Finding the strain along [0001] under uniaxial stress that gives Co2Ir (CdI2 type) a chosen net spin moment per atom

Which strain along [0001] under uniaxial stress gives Co2Ir (CdI2 type) a net spin moment per atom of 0.90 μB, within 0.01 μB? Calculations with LDA, carried out in SIESTA, settle this. The accessible settings are limited to -2.4, -1.2, 0, +1.2 and +2.4 %.

The initial run is made at 0 % and gives 0.93 μB. The target lies below this value. A second run at -2.4 % is needed to see which way the value moves. It returns 0.88 μB. A linear estimate from the last two results points to about -1.4 %. The closest setting that can be used is -1.2 %. It yields 0.90 μB. This lies within the tolerance of the target, and the search ends.